Task: pick out, from 14 crystals that contain lanthanum, one with a formation energy of −1.0369 eV/atom (within 0.1000 eV/atom). The formation energy comes from MACE-MPA-0 runs in MACE 0.3.16, one crystal per run.

Earlier calculations give the mean nearest-neighbour distance of each candidate. They are listed below.

| candidate | mean nearest-neighbour distance (Å) |
|---|---|
| NaLaTi2O6 (P4/mmm) | 2.100 |
| La2ScFeSe6 (Fm-3m) | 2.595 |
| La2LuYO6 (Cm) | 2.280 |
| LaTaZn2N4 (I-4m2) | 2.160 |
| LaAgSO (P4/nmm) | 2.538 |
| LaScTa2O8 (Cm) | 2.001 |
| Ba3LaPb2 (Immm) | 3.546 |
| La2TiCuSe6 (Fm-3m) | 2.653 |
| LaLuSc2Al4O12 (C2/m) | 1.929 |
| LaTiTeO2 (P4/mmm) | 2.389 |
| LaLuY2O6 (Cm) | 2.259 |
| LaNbO4 (Cmmm) | 2.076 |
| CaLa2TiO6 (R-3) | 2.093 |
| Ca2LaNbO6 (Pmm2) | 2.063 |

Earlier results for crystals that contain lanthanum show a pattern. Those with a larger mean nearest-neighbour distance mostly have a higher formation energy. This guides our choice. Our first choice is LaNbO4. The calculation gives −3.0333 eV/atom. This is below the target. Next comes La2TiCuSe6, whose mean nearest-neighbour distance is larger: 2.653 Å. It gives −1.0862 eV/atom. This crystal meets the target of −1.0369 eV/atom. The search is complete.